The task is to determine the biaxial strain in the (0001) plane that brings the Fermi velocity of InCuSe2 (R-3m) to 4.085 ×10⁵ m/s within 0.020 ×10⁵ m/s. All runs use mBEEF in VASP. Structures: relaxed in advance with r2SCAN, not with the method used for these values. Calculations can be carried out for -1.5, 0, +1.5 and +3 % only, and at no other setting.

The search starts at 0 %, which gives 4.328 ×10⁵ m/s. With the value too high and no direction yet known, the next setting is +3 %. Result: 4.081 ×10⁵ m/s. This is within tolerance of the target, and the search ends.